## Selection of a crystal by minimum direct gap from crystals that contain rubidium

Which of 11 crystals that contain rubidium has a minimum direct gap of 1.17 eV, within 0.20 eV? The minimum direct gap is calculated with LDA in VASP 6.6.1, one candidate at a time. All calculations start from structures relaxed earlier with r2SCAN. The following table gives the mean atomic mass of each candidate, known before the search.

```
candidate,mean atomic mass (u)
Rb2SeBr6 (Fm-3m),81
Rb4SiO4 (P-1),48
Rb2SnBr6 (Fm-3m),85
CsRbGe2Br6 (Pm),84
Rb2TeCl6 (Fm-3m),57
Rb2NaAlF6 (Fm-3m),33
CsRbPdBr5Cl (Imm2),84
Rb2PdC2 (P-3m1),60
Rb2PdCl6 (Fm-3m),54
RbCl (rock salt),60
CsRbPdBr5F (Imm2),83
```

The choice of the next candidate follows a trend from earlier results for crystals that contain rubidium: where the mean atomic mass is higher, the minimum direct gap is mostly smaller. For CsRbGe2Br6, the first candidate, the minimum direct gap is 3.14 eV. The value is too high. The candidate Rb2SnBr6 has a higher mean atomic mass, 85 u, and its result is 1.09 eV. The search ends with this crystal.